Selecting a crystal by formation energy among crystals of space group P-4m2

SevenNet-0 calculations in SevenNet 0.13.0 are run one candidate at a time to find which of 11 crystals of space group P-4m2 has a formation energy of −1.133 eV/atom, within 0.100 eV/atom. The table below lists the mean nearest-neighbour distance of each candidate, taken from earlier calculations.

```
candidate  mean nearest-neighbour distance (Å)
TaInN2F2                                 2.079
ZrHfTi2O8                                2.002
YTaO4                                    2.138
Al6AsP5                                  2.390
Fe2Co3Cu3                                2.449
ScNbO4                                   2.048
Al2WMo5                                  2.559
HfTi3O8                                  1.947
TiSi3O8                                  1.639
HfSnSe4                                  2.744
Zr3HfO8                                  2.087
```

Earlier results for crystals of space group P-4m2 show that those with a larger mean nearest-neighbour distance mostly have a higher formation energy, and this guides the choice.

Starting with Fe2Co3Cu3, the formation energy comes out as 0.105 eV/atom.

Too high. Next comes YTaO4, whose mean nearest-neighbour distance is smaller at 2.138 Å, and it gives −3.064 eV/atom.

Drawing a straight line through the last two results points to a mean nearest-neighbour distance of about 2.328 Å. Al6AsP5, with 2.390 Å, is nearest among those left and gives −0.624 eV/atom.

The search ends without a match. Based on the results so far and the rule guiding the search, the wanted crystal should have a mean nearest-neighbour distance between 2.138 Å and 2.390 Å, but none of the untried candidates falls in that range. The closest result was that of Al6AsP5, at −0.624 eV/atom.